# Which of the crystals of space group Pmmm has the wanted formation energy

WC calculations in SIESTA 5.4.2 are used to find, among 15 crystals of space group Pmmm, one with a formation energy of −1.9373 eV/atom. A result within 0.1000 eV/atom counts as a match. Candidates are calculated one by one.

Below is the volume per atom for every candidate. These values were calculated earlier.

| candidate | volume per atom (Å³) |
|---|---|
| MgTa2Au | 17.51 |
| Ti3TaSi4 | 14.64 |
| BaSrTiVO6 | 11.93 |
| FePd3 | 14.03 |
| TiTa3C4 | 10.79 |
| Ti3TaSi2Ge2 | 15.36 |
| Na6SeC | 28.48 |
| ZrTi2NbSi4 | 15.52 |
| Ta2CuAu | 15.94 |
| GeSnO4 | 11.24 |
| Re3MoO12 | 13.40 |
| BaSrCoNiO5 | 12.49 |
| ZrTiSi2 | 16.04 |
| Na6TeC | 31.87 |
| NbWO5 | 13.52 |

Earlier results for crystals of space group Pmmm show that a larger volume per atom mostly goes with a higher formation energy. This guides the choice of candidates. Starting with Re3MoO12 gives −1.8047 eV/atom. This is too high. A crystal with a smaller volume per atom is next: BaSrCoNiO5, with 12.49 Å³. It gives −1.9736 eV/atom. The search ends with this crystal, after two runs. Its result is within the tolerance.